# Selection of scandium-doped crystals that contain sulfur by change in volume per atom

Starting from 8 scandium-doped crystals that contain sulfur, candidates were calculated one by one with rev-vdW-DF2 in VASP to find one with a change in volume per atom of 2.84 %, within 0.09 %.

Values of the distance to the site's neighbours were available from earlier calculations for all candidates. They are collected in the table below.

| candidate | crystal structure | defect | mean distance to neighbours (Å) |
|---|---|---|---|
| ZrHf2Se4S2 | P3m1 | Sc-doped, cell of 36 atoms | 2.63 |
| Hf3SeS5 | P3m1 | Sc-doped, cell of 36 atoms | 2.62 |
| VS2 | P6_3/mmc | Sc-doped, cell of 24 atoms | 2.49 |
| Mo4Se5S3 | P3m1 | Sc-doped, cell of 36 atoms | 2.59 |
| WMoSe2S2 | P3m1 | Sc-doped, cell of 24 atoms | 2.55 |
| TiMoTe2S2 | P3m1 | Sc-doped, cell of 24 atoms | 2.45 |
| TiMoS4 | P-6m2 | Sc-doped, cell of 24 atoms | 2.52 |
| Mo4Te3Se4S | P3m1 | Sc-doped, cell of 36 atoms | 2.74 |

For scandium-doped crystals that contain sulfur, earlier results indicated that the change in volume per atom is mostly smaller where the distance to the site's neighbours is larger. This was used to pick candidates. The search started from Sc-doped WMoSe2S2, which gave 1.91 %. This was too low, so a crystal with a smaller distance to the site's neighbours came next: Sc-doped VS2, with a distance to the site's neighbours of 2.49 Å. It gave 2.80 %. This crystal satisfied the target within the tolerance, and no further candidates were checked.